We look for the pressure at which Ti (hcp) has a change in volume per atom of -3.234 %, within 0.400 %. The runs use PET-MAD-S 1.6 in UPET 0.3.1. We can only run the calculations at 3, 6, 9 and 12 GPa.

The first run, at 9 GPa, gives -8.554 %.

That is too low. We need a second point to see the trend and choose 12 GPa. The result is -10.866 %.

A straight line through the last two runs reaches the target near 2.1 GPa. The closest available setting is 3 GPa, which gives -3.052 %.

That is close enough to -3.234 %. The search stops after three runs.